Which of the crystals that contain oxygen has the required extinction coefficient at 193 nm

Using VASP at the SCAN level, we looked for a crystal among 10 crystals that contain oxygen whose extinction coefficient at 193 nm is 1.7, within 0.1, one calculation at a time. The table gives the minimum direct gap of each candidate, taken from earlier calculations.

```
candidate   structure  minimum direct gap (eV)
Ta2PbBi2O9     I4/mmm                     3.03
AgNbO3           P4mm                     1.95
BaTa2Bi2O9     I4/mmm                     2.80
SrCaSn2O6      P4/mmm                     2.37
LaAlO3           R-3c                     4.53
Ba3PbO4          Amm2                     2.64
ScTaSn2O6       Fm-3m                     2.20
MgSiO3           Cmcm                     6.03
BaHfN2O8        P-3m1                     3.70
BaHfP2O8        P-3m1                     5.23
```

The choice is guided by earlier results for crystals that contain oxygen: in these, a larger minimum direct gap usually comes with a lower extinction coefficient at 193 nm.

1. We began with LaAlO3, which gives 1.0.
2. Since the value falls short, we chose BaTa2Bi2O9, with a smaller minimum direct gap of 2.80 eV, and obtained 1.7.

So this is the one, and the search is complete after two runs.